To find a crystal among 15 crystals that contain scandium whose band gap equals 3.572 eV within 0.100 eV, we calculated the band gap candidate by candidate using revPBE in GPAW 26.7.0. All calculations were performed on structures that had previously been relaxed with PBEsol.

As a guide to the search, the table below lists the mean atomic mass of each candidate, which is already known.

```json
[
  {"candidate": "ScAl2BN4 (P-42m)", "mean atomic mass (u)": 20.7},
  {"candidate": "LaSc2BiO6 (P-3m1)", "mean atomic mass (u)": 53.4},
  {"candidate": "Sc3AlIn2N6 (P3m1)", "mean atomic mass (u)": 39.6},
  {"candidate": "Sc2BiP (R-3m)", "mean atomic mass (u)": 82.5},
  {"candidate": "YScInN3 (P3m1)", "mean atomic mass (u)": 48.5},
  {"candidate": "ScAlGaInS6 (Cm)", "mean atomic mass (u)": 44.9},
  {"candidate": "LaScO3 (P3m1)", "mean atomic mass (u)": 46.4},
  {"candidate": "ScAl2GaO6 (Cm)", "mean atomic mass (u)": 26.5},
  {"candidate": "CuScO2 (R-3m)", "mean atomic mass (u)": 35.1},
  {"candidate": "ScInSi2O7 (C2/c)", "mean atomic mass (u)": 29.8},
  {"candidate": "Sr2ScNbO6 (Amm2)", "mean atomic mass (u)": 40.9},
  {"candidate": "Sc3GaInN5 (Cm)", "mean atomic mass (u)": 38.9},
  {"candidate": "ScGaP2O8 (P-4)", "mean atomic mass (u)": 25.4},
  {"candidate": "Sc3GaIn2N6 (P3m1)", "mean atomic mass (u)": 43.2},
  {"candidate": "Sc2GaN3 (Immm)", "mean atomic mass (u)": 33.6}
]
```

Earlier results for crystals that contain scandium link a higher mean atomic mass to a smaller band gap in most cases, and this tendency served as a guide in choosing among them. The first candidate, ScGaP2O8, gives a band gap of 5.130 eV. This is above the target, so we turned to a crystal with a higher mean atomic mass, namely Sr2ScNbO6 (40.9 u), which gives 1.631 eV. Going by a linear estimate through the last two results, the target lies at a mean atomic mass near 32.3 u. Among the remaining crystals, Sc2GaN3 is closest with 33.6 u, and it gives 0.895 eV. The value for Sc2GaN3 departs further from the target, against the expected trend, so the mean atomic mass evidently does not determine the outcome on its own. We nevertheless continued the search. As the value lies below the target, the search continued with ScAl2GaO6, which has a lower mean atomic mass of 26.5 u and gives 3.888 eV. A straight line through the last two results puts the target at a mean atomic mass of about 27.2 u. Of the candidates left, ScInSi2O7 comes nearest, with 29.8 u. It gives 3.634 eV. With agreement within the tolerance, this crystal is the one sought, found after five runs.